This section searches 14 crystals of three elements for a minimum direct gap of 1.669 eV, with a tolerance of 0.100 eV. Each candidate is calculated in turn with LDA using VASP. Earlier calculations give the formation energy of each candidate, listed in the following table.

| candidate | structure | formation energy (eV/atom) |
|---|---|---|
| YAlN2 | I4_1/amd | −1.58 |
| TiSiC2 | R3m | −0.07 |
| RbNa5S6 | Amm2 | −0.91 |
| IrPS | Pmn2_1 | −0.86 |
| Si2N2O | Cmc2_1 | −1.99 |
| KCuTe | P4/nmm | −0.52 |
| Mg4PbSe5 | Imm2 | −1.02 |
| ZrSi3O8 | P2/m | −3.18 |
| Y3AlO6 | R-3 | −3.71 |
| Hf3SnO8 | Pmm2 | −3.46 |
| LaYO3 | P3m1 | −3.86 |
| Na2Mg3Te4 | P-43m | −0.80 |
| Mg8SeS7 | P3m1 | −1.48 |
| TiSnS4 | I-4 | −0.74 |

For crystals of three elements, earlier results indicate that the formation energy and the minimum direct gap mostly move in opposite directions: a higher formation energy tends to accompany a smaller value of minimum direct gap. The choice of candidates follows this. The search starts with KCuTe, whose minimum direct gap comes out as 0.630 eV. Because the result is too low, Mg8SeS7 is calculated next. Its formation energy of −1.48 eV/atom is lower, and it yields 2.714 eV. A straight line through the last two results places the target at a formation energy of about −1.00 eV/atom. Of the remaining candidates, Mg4PbSe5 comes closest with −1.02 eV/atom, and it gives 1.633 eV. This is the crystal that was looked for, and the search ends.